**Maximum zone-centre phonon frequency without LO shift among crystals of space group R3**

Among 11 crystals of space group R3, one is sought whose maximum zone-centre phonon frequency without LO shift equals 222.33 cm⁻¹ to within 10.00 cm⁻¹. Candidates are calculated in turn with MACE-MPA-0, using MACE. For each of the candidates, the volume per atom is already known from previous calculations and is shown below.

```
candidate  volume per atom (Å³)
Ti2AgSbO6                 14.34
Na2VBiO6                  12.46
YAl3O6                     9.89
NiSbO3                    12.17
TiRu2BiO6                 11.84
FeCuSn2O6                 11.97
Si3Ge3N8                  10.73
LaLuSc2O6                 14.62
MgSeO                     15.29
GaIn6As7                  28.85
Ti2MnCdO6                 11.76
```

The choice follows a trend seen in earlier results for crystals of space group R3, in which a larger volume per atom mostly goes with a lower maximum zone-centre phonon frequency without LO shift. The search begins with MgSeO. Its maximum zone-centre phonon frequency without LO shift is calculated to be 485.60 cm⁻¹. The value lies above the target. The search therefore turns to GaIn6As7, whose volume per atom of 28.85 Å³ is larger, and obtains 225.88 cm⁻¹. The search thus ends with this crystal, whose value matches the target of 222.33 cm⁻¹ within the tolerance.